Which of the crystals that contain aluminium has the wanted minimum direct gap

Among 12 crystals that contain aluminium, we look for one that reaches a minimum direct gap of 0.7 eV, within 0.1 eV, calculating each candidate with revPBE in GPAW 26.7.0. A relaxation with PBEsol precedes these calculations and supplies the structures. For every candidate, we already know the mean atomic mass, listed here:

| candidate | mean atomic mass (u) |
|---|---|
| Al3As2P (P6_3mc) | 43.6 |
| AlGa2AsP2 (P3m1) | 50.5 |
| LaAlO3 (P3m1) | 42.8 |
| AlInCu2Te4 (I-4) | 97.4 |
| SrTiAl2O6 (P4/mmm) | 28.5 |
| AlN (zinc blende) | 20.5 |
| GaAlN2 (R3m) | 31.2 |
| InAlN2 (R-3m) | 42.5 |
| AlGa2InP4 (Cm) | 50.6 |
| ScAl2InN4 (Pm) | 33.7 |
| ZrAl2PbO6 (P4/mmm) | 44.8 |
| YAlO3 (R-3c) | 32.8 |

Earlier results for crystals that contain aluminium guide the search. In these crystals, the minimum direct gap is mostly smaller when the mean atomic mass is higher.

Starting with SrTiAl2O6, we find a minimum direct gap of 0.9 eV.

The result lies above the target. We therefore turn to GaAlN2, whose mean atomic mass of 31.2 u is higher, and obtain 2.8 eV.

Against the rule of thumb, GaAlN2 takes us further from the target. The mean atomic mass does not decide the outcome alone. Since the value is too high, we choose AlGa2InP4, with a higher mean atomic mass of 50.6 u. The calculation gives 1.4 eV.

A higher mean atomic mass should bring the value down, so we try AlInCu2Te4 (97.4 u) and find 0.7 eV.

The search ends with AlInCu2Te4, whose value of 0.7 eV meets the target. In total it needs four runs.